The uniaxial stress of TaCo6Ge6 (P6/mmm) as a function of strain along [1-100] under uniaxial stress

Using PBE in VASP, we look for the strain along [1-100] under uniaxial stress at which TaCo6Ge6 (P6/mmm) reaches a uniaxial stress of -5.22 GPa, allowing a deviation of 0.50 GPa. Runs exist for -2, -1, +1 and +2 % and for no other settings, so the question has to be answered on this grid.

We start at -1 % and obtain -2.70 GPa. Our current result is too high. We know from physics that more stretching needs more tensile stress. This points to -2 % as the next setting, and the calculation gives -5.56 GPa. This is within the tolerance of the target, so the search ends here. Interpolating between the calculated points gives about -1.88 % as the setting for exactly -5.22 GPa.